We look for a crystal with a linear thermal expansion coefficient at 300 K of 10.82 ×10⁻⁶/K within 0.10 ×10⁻⁶/K among 9 crystals of the Cu3Au type that contain platinum. Each candidate gets its own PET-OMAD-S calculation in UPET.

From earlier calculations we already know the formation energy of every candidate. The table collects these values.

| candidate | formation energy (eV/atom) |
|---|---|
| PtIr3 | 0.0745 |
| ZnPt3 | -0.3231 |
| AgPt3 | 0.0291 |
| PdPt3 | -0.0355 |
| Ag3Pt | 0.0224 |
| Pt3Ir | 0.0633 |
| AuPt3 | 0.0531 |
| Pt3Sn | -0.3992 |
| ZrPt3 | -1.0549 |

We let earlier results guide the choice: for crystals of the Cu3Au type that contain platinum, the linear thermal expansion coefficient at 300 K is mostly smaller where the formation energy is higher.

The first candidate is Ag3Pt, and its linear thermal expansion coefficient at 300 K comes out as 15.94 ×10⁻⁶/K. That is too high, so we take a crystal with a higher formation energy: PtIr3, with 0.0745 eV/atom. It gives 7.72 ×10⁻⁶/K. We need a lower formation energy and take AgPt3, with 0.0291 eV/atom. It returns 9.17 ×10⁻⁶/K. We now compare the remaining candidates with the range that the search rule and the results define: a formation energy between 0.0224 eV/atom and 0.0291 eV/atom. None of them lies inside it, and the search closes here. The nearest value so far is 9.17 ×10⁻⁶/K, for AgPt3.